At which biaxial strain in the (0001) plane does the strain normal to the plane of Si3Sn (P3m1) reach 0.41 %, within 0.06 %? Calculations with PBE in Quantum ESPRESSO answer this. The available settings are limited to -1.6, -0.8, +0.8 and +1.6 %.

The first run, at +1.6 %, gives -0.53 %. It is known that a crystal that is stretched in a plane usually gets thinner across it. The value so far being too low, +0.8 % was chosen next and gave -0.27 %.

By a straight line through the two latest values, the target lies at about -1.29 %. At -1.6 %, the nearest setting, the result is 0.59 %. A straight line through the last two runs reaches the target at about -1.10 %. The nearest available setting, -0.8 %, gives 0.28 %. Settings -1.6 % and -0.8 % are next to each other and their results enclose the target of 0.41 %. Neither is close enough. The closer of the two is -0.8 %, at 0.28 %. On a straight line between them, the target lies near -1.14 %.